For SrHfFe2O6 (R3), runs with PBE in VASP search for the biaxial strain in the (0001) plane that brings the density to 6.503 g/cm³, within 0.010 g/cm³. At settings other than 0, +1, +2 and +3 %, no runs can be done.

A first calculation at +1 % returns 6.431 g/cm³.
It is known that stretching a crystal usually lowers its density. With the current value too low, that points to 0 %, and the run there gives 6.508 g/cm³.
This falls within the tolerance, so the search for 6.503 g/cm³ ends with two runs.
For exactly 6.503 g/cm³, interpolation gives about +0.06 %.